## Finding the biaxial strain in the (11-20) plane that gives ZnCdTeSe (P3m1) a chosen minimum direct gap

The task is to find the biaxial strain in the (11-20) plane at which ZnCdTeSe (P3m1) has a minimum direct gap of 1.39 eV, to within 0.01 eV. The calculations use HSE06 in VASP 6.6.1. A relaxation with PBE preceded these calculations and provided the crystal structures. Only the following settings are available for runs: 0, +0.75, +1.5 and +2.25 %.

The first run, at 0 %, gives 1.55 eV. The result at the extreme setting exceeds the target, which leaves settings on a single side. Of these, +0.75 % is the next to run, and it returns 1.47 eV.

The linear estimate from the last two runs is about +1.50 %. The nearest setting we can use is +1.5 %, and it yields 1.39 eV. Since this is within the tolerance, the search is finished after three runs.